# Target mean nearest-neighbour distance for YAlGe (Cmcm) and the thickness of a film with (010) faces that yields it

This entry searches for the thickness of a film with (010) faces at which YAlGe (Cmcm) has a mean nearest-neighbour distance of 2.8642 Å, within 0.0020 Å. All runs use PET-OMat-S in UPET. Runs are available only at 5.2, 10.3, 15.5 and 20.6 Å.

Starting at 10.3 Å gives 2.8386 Å.

This is below the target. To find the direction, a second run is made at 20.6 Å. It gives 2.8225 Å.

The last step went the wrong way. The next run is at 5.2 Å, on the other side. It gives 2.8651 Å.

This is within the tolerance. The search ends.